The question here is which share of In replaced by Al brings the band gap of In2PO5 (P-1) to 3.231 eV, with a tolerance of 0.080 eV. The runs were done with HSE06@PBE in GPAW 26.7.0. The structures used here come from an earlier relaxation with r2SCAN. Keep in mind that runs can be done only at 0, 25, 50, 75 and 100 %.

Starting at 100 %, we get 4.789 eV. Starting from an extreme setting gave a value that is too high. That leaves settings on one side only, and the next run, with 50 %, gives 4.107 eV.

We are closer, but not there yet. Going further, to 0 %, gives 3.245 eV. The result lies within the tolerance, and the search is done after three runs.